Screening of crystals that contain titanium by shear modulus

Which of 17 crystals that contain titanium has a shear modulus of 104 GPa, within 3 GPa? The shear modulus is calculated with SevenNet-0 in SevenNet 0.13.0 for one candidate at a time. Earlier calculations provide the volume per atom for all candidates. These values are collected below.

| candidate | volume per atom (Å³) |
|---|---|
| TiNbAl5Cu2Rh5 (P4mm) | 13.979 |
| Ti3WO8 (C222) | 12.253 |
| Ti2NbN3 (P-3m1) | 10.133 |
| Ti4V4Mn4FeCo3 (I4mm) | 12.412 |
| ZrHfTiNbSi4 (Pm) | 16.391 |
| Ti2SiSnO8 (Pmmm) | 10.616 |
| TiSiN2O (Cc) | 14.500 |
| TiNbSiGe (Pm) | 15.864 |
| ZrTi2NbO8 (I-4m2) | 12.368 |
| TiMnCo (Imma) | 12.340 |
| Ti2NbN3 (C2/m) | 10.095 |
| TiCoNiSi6 (P3m1) | 14.220 |
| MgTiO3 (R32) | 10.479 |
| Sc3TiN4 (Pm-3m) | 11.001 |
| Zr3Ti3Al2Ni (Amm2) | 18.431 |
| TiSiO4 (F-43m) | 20.888 |
| TiWN (P3m1) | 11.945 |

For crystals that contain titanium, earlier results indicate that the volume per atom and the shear modulus mostly move in opposite directions: a larger volume per atom tends to accompany a smaller value of shear modulus. The choice of candidates follows this.

1. The first candidate is ZrTi2NbO8, with a shear modulus of 31 GPa.
2. To raise the value, the next candidate is Ti2NbN3 (P-3m1), with a smaller volume per atom of 10.133 Å³. Its result is 101 GPa.

This crystal matches the target 104 GPa, so the search stops here after two runs.